Tuning the band gap of Cu3AgO2 (Cmce) by biaxial strain in the (001) plane

Target: a band gap of 0.556 eV for Cu3AgO2 (Cmce), within 0.006 eV. Setting: biaxial strain in the (001) plane. Method: PBE in CP2K. The crystal structures were relaxed with r2SCAN beforehand. Calculations are available only at -2, -1, 0, +1 and +2 %.

Run one uses 0 % and gives 0.525 eV. This is too low. One run does not show which way to go. A second run at +1 % gives 0.554 eV. This is within the tolerance of the target, so the search stops.